### Pressure as a control parameter for the lattice parameter b of Cd5HgTe6 (C2/m)

For Cd5HgTe6 (C2/m), the pressure is varied until the lattice parameter b comes within 0.01 Å of 4.32 Å, with each setting calculated in VASP at the PBE level. Runs are possible at the following settings only: 0, 1, 2, 3 and 4 GPa.

The first run is made at 3 GPa and gives 4.23 Å. So far the result is too low. It is known that pressure usually shortens the lattice parameters. The search is therefore moved to 1 GPa, and 4.29 Å is obtained. A linear estimate places the target at about 0.0 GPa. Since 0 GPa is the nearest setting available, the next run is made there, with a result of 4.33 Å. This is within the tolerance around the target of 4.32 Å, and the search is ended after three runs.